A screen of crystals that contain aluminium by Grüneisen parameter

The candidates are 11 crystals that contain aluminium, and the target is a Grüneisen parameter of 0.596, within 0.070. Calculations with PBEsol in VASP treat them one at a time. For each candidate, the shear modulus is known from earlier calculations and appears in the following table.

```
candidate          shear modulus (GPa)
AlAgTe2 (I-42d)                   17.6
AlIn2P3 (I-4m2)                   35.9
AlGa2Cu3O6 (C2/m)                 68.1
TiAlN2 (P-4m2)                    83.4
AlSb (wurtzite)                   28.0
Al4SbP3 (R3m)                     37.3
Al2NiRh (P4/mmm)                  86.0
TiAlCu (I4mm)                     67.9
Al3InP4 (I-42m)                   42.0
NbAlRh2 (P4/mmm)                 114.9
ScAlIn2N4 (Cmmm)                 117.0
```

Earlier results for crystals that contain aluminium show that those with a higher shear modulus mostly have a larger Grüneisen parameter, and this guides the choice of candidates.

The first candidate is Al2NiRh, with a Grüneisen parameter of 1.969. This is too high, so a crystal with a lower shear modulus is next: AlSb, with 28.0 GPa. It gives 0.432. From a linear estimate, the target should correspond to a shear modulus of about 34.2 GPa. Next is AlIn2P3, whose shear modulus of 35.9 GPa is nearest to that, giving 0.557. This crystal is the one sought, which ends the search after three runs.